Here we search 15 crystals of space group Pmm2 for a transverse speed of sound of 2.673 km/s within 0.060 km/s. We run PET-OMAD-S calculations in UPET, one candidate after the other.

The table below lists the volume per atom of each candidate, taken from earlier calculations.

```
candidate,volume per atom (Å³)
TiTa2MoSi4,15.0
Ag5PdSn2,17.6
In3AgSbAsSe2,29.3
In2SbAs,31.3
HfNb2MoAs4,17.2
Ti2NbMoSi4,14.7
GaCu6Sn,12.9
GePb6C5,20.1
Mg2Hg2Te2SeS,29.5
Si5Sn3,24.9
Si5Ge6Pb,22.6
ZrTa3Si4,16.2
GaInSbP,26.8
In6Sb3AsP2,30.2
Al4As3P,22.2
```

Among crystals of space group Pmm2, a larger volume per atom has mostly gone with a lower transverse speed of sound in earlier results. This tells us where to look first.

We begin with GaInSbP, which gives 2.202 km/s.

We fell short, so next comes Si5Ge6Pb, whose volume per atom of 22.6 Å³ is smaller. Its result is 2.768 km/s.

That is too high, so we turn to a crystal with a larger volume per atom: Si5Sn3, with 24.9 Å³. It gives 2.641 km/s.

This crystal meets the target of 2.673 km/s within the tolerance, so it is the one we were looking for. The search took three runs.